The question is at which share of S replaced by Se the lattice parameter a of Na2Cd3S4 (P-43m) reaches 6.2352 Å, to within 0.0100 Å. Calculations with VASP 6.6.1 at the PBEsol level are used to answer it. Calculations are, however, available only at 0, 25, 50, 75 and 100 %, so the answer must be drawn from these settings alone.

The first run, at 50 %, gives 6.1660 Å. The value falls short of the target. Since one run alone does not reveal the direction of change, a further calculation is performed at 25 %, yielding 6.1078 Å.

On a linear estimate, the target should be met at approximately 80 %. The closest setting on offer is 75 %, and there the result is 6.2293 Å. The result lies within the tolerance, so no further runs are needed.

For reference, every run is gathered in the following table, arranged in the order in which it was made.

<table>
<tr><th>share replaced (%)</th><th>a (Å)</th></tr>
<tr><td>50</td><td>6.1660</td></tr>
<tr><td>25</td><td>6.1078</td></tr>
<tr><td>75</td><td>6.2293</td></tr>
</table>